I want the shear strain between [110] and [001] at which the mean nearest-neighbour distance of NbRu (P4/mmm) reaches 2.7238 Å, within 0.0020 Å. I calculate it with PBE in ABINIT 10.8.3. My choice is limited to 0, +1.2, +2.4 and +3.6 %.

I begin with 0 % and get 2.7573 Å.

Since the first run sat at an extreme setting and gave too high a value, only one direction is left to search. The next run used +2.4 %. It gave 2.7251 Å.

This result is within the tolerance, so no further runs are needed.